The biaxial strain in the (0001) plane at which LiO (P6_3/mmc) reaches a target in-plane stress

The aim was to find the biaxial strain in the (0001) plane that brings the in-plane stress of LiO (P6_3/mmc) to 3.17 GPa, within 0.30 GPa. The calculations used PBEsol in CP2K. Runs can be performed at -1.5, -0.75, +0.75 and +1.5 %, and at no other setting.

We started at -0.75 % and obtained -1.68 GPa. So far the result is too low. It is known that more stretching needs more tensile stress. The search therefore moves to +1.5 %. There the value is 3.00 GPa. This meets the tolerance. In total, the search required two runs.